For Li2AlPd (F-43m), the question is which thickness of a film with (110) faces gives a mean nearest-neighbour distance of 2.5558 Å, with a tolerance of 0.0009 Å. The runs use PBE in Quantum ESPRESSO. Calculations are available only at 4.3, 6.5, 8.6 and 10.8 Å.

The first run, at 4.3 Å, gives 2.5464 Å.

At the first setting, which lies at the edge of the range, the value was too low. The search continues on the only side left, with 8.6 Å, and the result is 2.5553 Å. This meets the target of 2.5558 Å within the tolerance, which ends the search.